## Selection by surface energy within a set of films that contain tungsten

Which of the 9 films that contain tungsten has a surface energy of 4.487 J/m², within 0.050 J/m²? To answer this, candidates were calculated one after another with r2SCAN in the unnamed plane-wave code. Values of mean nearest-neighbour distance for each candidate, taken from earlier calculations, are listed below.

```
candidate         crystal structure    film  mean nearest-neighbour distance (Å)
TiAl2W3C2(11-20)               P3m1   7.5 Å                                2.214
WMoSi3Ge(010)                  Amm2   9.1 Å                                2.531
TiIr2WO8(001)                  Immm   9.8 Å                                1.937
W2MoSi6(001)                   C2/m   4.5 Å                                2.522
TaNbVWO8(100)                  Imm2  10.0 Å                                1.908
WMoSi4(100)                    Cmmm   6.7 Å                                2.538
Zr2WSi2(100)                 P4/mbm   6.7 Å                                2.587
NbW8(100)                    I4/mmm   4.8 Å                                2.625
W2MoSi4Ge2(100)                Fmm2   4.6 Å                                2.545
```

In previous work on films that contain tungsten, crystals with a larger mean nearest-neighbour distance were found for the most part to have a higher surface energy. This observation informed the order in which candidates were examined.

The first candidate, TiAl2W3C2(11-20), gave a surface energy of 2.660 J/m².

To raise the value, a candidate with a larger mean nearest-neighbour distance was selected. NbW8(100), with 2.625 Å, gave 4.515 J/m².

This crystal thus satisfies the target of 4.487 J/m² and concludes the search.